The objective is a density of 3.183 g/cm³ for NaCrN2 (I-42d), to within 0.004 g/cm³, by adjusting the biaxial strain in the (001) plane. Each run is a SevenNet-l3i5 calculation in SevenNet 0.13.0. Only the following settings can be evaluated: -1.6, -0.8, 0, +0.8 and +1.6 %.

The first run, at 0 %, gives 3.160 g/cm³.
At this stage the result is too low. It is known that stretching a crystal usually lowers its density. The search therefore moves to -0.8 %, where the value is 3.180 g/cm³.
This meets the tolerance, and the search is complete after two runs.